Our question is at what share of Te replaced by S the formation energy of SnPb4Te4Se (Imm2) reaches −0.530 eV/atom, allowing a tolerance of 0.007 eV/atom. To answer it, we run calculations with PET-MAD-S 1.6 in UPET 0.3.1. Only 0, 25, 50, 75 and 100 % are available as settings for the runs, and any answer must be chosen from among them.

To get started, we calculate at 0 % and obtain −0.496 eV/atom. Since the first run sat at the edge of the available settings and its value was too high, all remaining candidates lie on one side. Of these, 25 % comes next, and it gives −0.511 eV/atom.

The last two runs define a straight line that crosses the target at around 57 %. At 50 %, the closest setting to that, the result is −0.531 eV/atom. This is close enough to −0.530 eV/atom to count as a match, so no further runs are needed. In total we made three runs.